The question addressed is which pressure brings the lattice parameter c of GeSn3O4 (Cm) to 11.288 Å, within 0.040 Å. Answers are obtained from rev-vdW-DF2 calculations carried out in VASP 6.6.1. Calculations are available only at the following settings: 0, 1.5, 3 and 6 GPa.

Starting at 0 GPa, one obtains 11.833 Å. So far the value is too high. It is known that pressure usually shortens the lattice parameters. The search therefore moves to 3 GPa, and the result is 11.278 Å. This value satisfies the tolerance, and the search therefore ends. An interpolation between runs places the exact value of 11.288 Å at approximately 2.95 GPa.